Here the share of Al replaced by Ga is varied until the longitudinal speed of sound of AlAs (zinc blende) lies within 0.050 km/s of 4.781 km/s. Every run uses PET-OMat-S+D3(BJ) and the program UPET. We are restricted to the settings 0, 25, 50, 75 and 100 %, since runs are possible at these and at no others.

The opening run is made at 25 %, and it returns 5.509 km/s. The value is above the target. One run alone does not show the direction to move in, so we try 75 % next and obtain 4.990 km/s.

A straight line through the last two runs reaches the target at about 95 %. The nearest available setting is 100 %, which gives 4.759 km/s. So 100 % is the answer, since it gives 4.759 km/s. This took three runs.